Runs with rSCAN in VASP are used to pin down the biaxial strain in the (001) plane at which the volume per atom of Al2Ru (Fddd) equals 13.551 Å³, to within 0.030 Å³. We can run at -3, -2, -1 and 0 % and at no other settings.

A first calculation at 0 % comes out at 13.742 Å³. -1 % was chosen next because stretching a crystal usually gives it more volume and the last value was too high. It comes out at 13.537 Å³. Inside the tolerance, so no further runs are needed. Two runs in all. Between the runs, an interpolation puts the exact value of 13.551 Å³ at about -0.93 %.